Calculations with PBEsol in the unnamed code are used to determine the thickness of a film with (11-20) faces at which the electron affinity of MgCdS2 (P3m1) equals 4.000 eV, within 0.020 eV. It is assumed that runs are possible at 6.1, 8.1, 10.2 and 12.2 Å and at no other settings.

The search is begun at 10.2 Å, where 3.898 eV is found. This is too low, and from a single run the direction of the next step cannot be known. A second run is therefore made at 12.2 Å, giving 3.997 eV. The target of 4.000 eV is thus met within the tolerance, and the search is complete after two runs.